For Na2BiSbO6 (R3), the biaxial strain in the (0001) plane is sought at which the volume per atom equals 14.57 Å³ within a tolerance of 0.02 Å³. The calculations are done with PBE in VASP. Calculations can be carried out only at the following settings: -1, -0.5, 0, +0.5 and +1 %.

A first run is made at 0 %. It gives 14.36 Å³.

The current value is too low. It is known that stretching a crystal usually gives it more volume, so the search continues with +0.5 %, which yields 14.46 Å³.

A linear estimate from the last two results places the target at about +1.05 %. The closest setting available, +1 %, gives 14.57 Å³.

This is within the tolerance, and the search ends here.